**Selecting from crystals that contain titanium by formation energy**

This section looks for a crystal among 11 crystals that contain titanium whose formation energy is -0.5472 eV/atom, within 0.0700 eV/atom. Candidates are calculated one after another with PBEsol in Quantum ESPRESSO 7.5. Listed below is the mean nearest-neighbour distance of the candidates, as found in earlier calculations.

```
candidate,structure,mean nearest-neighbour distance (Å)
HfTi2TaSi4,Pmmm,2.608
TiNbVMoSi4,Pmm2,2.556
TiSO,Cmmm,2.094
HfTiS4,P2_1/m,2.466
Ti2AlTlS6,Pmm2,2.295
ZrTi2VSi4,Pmmm,2.570
Ti2CS,P6_3/mmc,2.224
TiWSiC,R3m,2.234
TiGe2O6,C222,1.749
Li2TiMoO4,P-6m2,2.038
CdTiO3,R-3,1.944
```

Within crystals that contain titanium, earlier results point to a higher formation energy for those with a larger mean nearest-neighbour distance, in most cases. This serves as a guide in the search. The search begins with HfTiS4, which gives -1.4231 eV/atom. Too low. The search turns to HfTi2TaSi4, whose mean nearest-neighbour distance of 2.608 Å is larger, and finds -0.4983 eV/atom. That makes it the crystal sought, and the search stops after two runs.